The task here is to find the biaxial strain in the (0001) plane at which the minimum optical phonon frequency of AlCuO2 (R-3m) comes to 150.1 cm⁻¹, within 0.4 cm⁻¹. We answer it by calculation with PBEsol in VASP. Only a discrete set of settings can be examined here, namely -3, -2, -1 and 0 %.

At 0 %, the starting point, the result is 154.8 cm⁻¹. The first run used a setting at one end of the available range, and its value came out too high. Only the settings on one side of it therefore remain, and the next is -2 %, which gives 149.8 cm⁻¹. With this result inside the tolerance, the search is complete. It took two runs.